Search over pressure for AlFe (CsCl type). Target volume per atom: 11.511 Å³ within 0.020 Å³. Each run is a PBE+D2 calculation in Quantum ESPRESSO. The available settings are 0, 2.5, 5 and 7.5 GPa. No others can be run.

The search starts at 7.5 GPa, which gives 11.065 Å³.

The value so far is too low. It is known that pressure lowers the volume per atom. So the next setting is 2.5 GPa. It gives 11.361 Å³.

Drawing a straight line through the two latest runs points to about 0.0 GPa. So the next run is at 0 GPa, which gives 11.522 Å³.

The target was 11.511 Å³. This result is within the tolerance. No further runs are needed.